### Target formation energy among crystals that contain nitrogen

Candidates are taken from 12 crystals that contain nitrogen and calculated one by one with VASP at the r2SCAN level, until one has a formation energy within 0.060 eV/atom of -0.830 eV/atom.

For each candidate, the mean nearest-neighbour distance from earlier calculations is listed below.

```
candidate  structure  mean nearest-neighbour distance (Å)
Ga4InN5         R-3m                                 2.14
GaBN2           P3m1                                 1.65
BaNa2NCl      P4/mmm                                 2.63
Zn3BN3        P4/mmm                                 1.74
Ag2HN            R3m                                 1.66
HfMoN2          C2/m                                 2.19
TiWCN            R3m                                 2.13
HfTiSnN3        P3m1                                 2.19
Sc3InN4         C2/c                                 2.23
Al2GaB3N6       P3m1                                 1.66
TaW3C2N2          Cm                                 2.19
Zr3HfNbN5       Imm2                                 2.25
```

The choice of the next candidate follows a trend seen in earlier results for crystals that contain nitrogen: a larger mean nearest-neighbour distance mostly comes with a lower formation energy. Candidate 1: HfTiSnN3, result -1.208 eV/atom. Too low. Next candidate with a smaller mean nearest-neighbour distance: TiWCN (2.13 Å), result -0.797 eV/atom. The crystal sought has been found, after two runs.